# Finding the biaxial strain in the (0001) plane that gives Bi5SbTe7Se2 (P3m1) a chosen mean nearest-neighbour distance

This section asks what biaxial strain in the (0001) plane brings the mean nearest-neighbour distance of Bi5SbTe7Se2 (P3m1) to 3.049 Å. A tolerance of 0.001 Å applies, and the calculations use r2SCAN+D3(BJ) in VASP. Runs can be carried out at -0.5, 0, +0.5 and +1 %, and at no other setting.

Starting at 0 %, the calculation returns 3.045 Å.

The value so far is too low. It is known that stretching a crystal usually moves its atoms apart. The next run therefore uses +1 %, which gives 3.054 Å.

A linear estimate from the last two results points to about +0.44 %. The closest setting that can be used is +0.5 %. It yields 3.049 Å.

This result is within the tolerance. No further run is needed.